# Search for a specified effective electron mass among crystals that contain yttrium

The objective is to find, among 11 crystals that contain yttrium, a crystal whose effective electron mass is 0.29 mₑ within 0.03 mₑ. Each candidate is calculated separately with r2SCAN in the unnamed plane-wave code. The following table summarises the minimum direct gap of the candidates, taken from earlier calculations.

```
candidate         minimum direct gap (eV)
Y2ScGaN4 (R3m)                        1.8
YMgScO4 (Aem2)                        4.2
YAl2BiO6 (R32)                        3.2
YSc2InN4 (I-4m2)                      1.2
YGaBN3 (P3m1)                         2.1
YAlN2 (P4/mmm)                        0.9
YGa3N4 (Cm)                           2.1
YSc4AlN6 (C2/m)                       1.1
Y4S3O3 (P2/m)                         1.2
YGa2N3 (Immm)                         1.4
Y2O3 (P-3m1)                          5.2
```

For crystals that contain yttrium, earlier results indicate that the effective electron mass is mostly larger where the minimum direct gap is larger. This trend is used to select the next candidate.

A first calculation, for Y4S3O3, gives 0.48 mₑ. The result lies above the target, so YAlN2 is taken next because of its smaller minimum direct gap of 0.9 eV. It gives 0.13 mₑ. From a straight line through the previous two results, the target should lie at a minimum direct gap of about 1.0 eV. The nearest remaining crystal, YSc4AlN6 at 1.1 eV, gives 0.29 mₑ. This crystal matches the target of 0.29 mₑ within the tolerance. The search ends after three runs.